I search 11 crystals of space group R-3m for an elastic constant C12 of 119 GPa ± 5 GPa, calculating one candidate after another with MACE-MPA-0 in MACE. For each candidate, the volume per atom is already known from earlier calculations:

| candidate | volume per atom (Å³) |
|---|---|
| Ni4CuAuSn2 | 14.10 |
| TaNbIn2Fe4 | 14.84 |
| TaNb3C4 | 11.37 |
| MgPbS2 | 22.35 |
| CaPd4O8 | 14.31 |
| Y4CdAgHg2 | 25.58 |
| Al5In2 | 19.59 |
| SiSn | 27.06 |
| Ba3Ta2O8 | 18.42 |
| Ge3Sn3N8 | 11.82 |
| Mg2ZnCdO4 | 10.72 |

Guide for the choice: in earlier results for crystals of space group R-3m, crystals with a larger volume per atom have mostly had a lower elastic constant C12.

I start with Ni4CuAuSn2, which gives 126 GPa. Above the target, so the next candidate should have a larger volume per atom. TaNbIn2Fe4, at 14.84 Å³, gives 117 GPa. This is the crystal I was looking for, so the search ends here.